Tuning the density of states near the Fermi level of FeCoCuPd (Pmmm) through the biaxial strain in the (001) plane

The biaxial strain in the (001) plane is varied until the density of states near the Fermi level of FeCoCuPd (Pmmm) lies within 0.002 states/eV per atom of 0.781 states/eV per atom. The density of states near the Fermi level is obtained with PBE in FLEUR. The geometries used here come from an earlier relaxation with PBEsol. Only the settings -3, -1.5, 0, +1.5 and +3 % are available for calculation.

A first calculation at 0 % gives 0.799 states/eV per atom. The result is above the target. A second run at +3 % is needed to find the direction. It gives 0.862 states/eV per atom. Drawing a straight line through the last two runs gives about -0.9 %. At -1.5 %, the nearest available setting, the result is 0.782 states/eV per atom. The deviation from 0.781 states/eV per atom is within the tolerance. In total, the search took three runs.